At which strain along [0001] under uniaxial stress does the mean nearest-neighbour distance of GaIn2P3 (P3m1) reach 2.4450 Å, within 0.0008 Å? We answer this with PBEsol calculations in VASP. Our calculations admit no settings other than -0.75, 0, +0.75 and +1.5 %.

We begin at -0.75 % and obtain 2.4430 Å. The value so far is too low. Since stretching a crystal usually moves its atoms apart, the next run moves to +0.75 %, which gives 2.4507 Å.

The target lies between the results at -0.75 % and at +0.75 %, so we run next at 0 %, between the two. It gives 2.4468 Å. No available setting meets the target of 2.4450 Å. It lies between the results for the neighbouring settings -0.75 % and 0 %, but both miss the tolerance. The search reports 0 % as the closest, with 2.4468 Å, and a linear interpolation places the target at about -0.36 %.